# Maximum zone-centre phonon frequency without LO shift among crystals of space group Imm2

The question addressed here is which of 11 crystals of space group Imm2 has a maximum zone-centre phonon frequency without LO shift of 336.9 cm⁻¹, within 10.0 cm⁻¹. The maximum zone-centre phonon frequency without LO shift is calculated for one candidate at a time with PET-OMat-S in UPET. Earlier calculations provide the mean nearest-neighbour distance of each candidate, as listed in the following table.

```
candidate	mean nearest-neighbour distance (Å)
Hf2CoNi2Si4	2.4012
Ti3Al8Mo	2.7129
ZrHfRu3N5	2.1166
GaIn4P5	2.5012
TiNb3N2	2.0846
Al2GaP3	2.3835
TaCo2Ru2Mo	2.5601
TaCo2Ru2W	2.5552
Fe2CoNi	2.4823
Mg2Cd3SeS4	2.6806
Ga7As2P3N2	2.2601
```

For crystals of space group Imm2, the maximum zone-centre phonon frequency without LO shift has been found in most cases to decrease as the mean nearest-neighbour distance increases, which informs the selection of the next candidate.

1. For TaCo2Ru2W, the first candidate, the maximum zone-centre phonon frequency without LO shift is found to be 351.0 cm⁻¹.
2. Because this value is above the target, the next calculation concerns TaCo2Ru2Mo, whose mean nearest-neighbour distance is larger, at 2.5601 Å. It returns 346.0 cm⁻¹.

The result matches the target of 336.9 cm⁻¹, so this crystal is the one sought, found after two runs.